**Setting the density of BaSrTi2O6 (Amm2) by variation of biaxial strain in the (010) plane**

Target: density of BaSrTi2O6 (Amm2) equal to 5.57 g/cm³, within 0.01 g/cm³. The biaxial strain in the (010) plane needed is found from PBEsol calculations in VASP. No settings other than -1, -0.5, 0, +0.5 and +1 % can be run.

The first run is made at 0 %. Result: 5.62 g/cm³. Result so far: too high. It is known that stretching a crystal usually lowers its density. Accordingly, +1 % was run next and gave 5.53 g/cm³. The linear estimate is about +0.56 %. Nearest setting: +0.5 %. Result: 5.57 g/cm³. The value is within the tolerance, and the search was stopped here, after three runs.

All runs are collected below in the order performed.

```
strain (%)	density (g/cm³)
0	5.62
1	5.53
0.5	5.57
```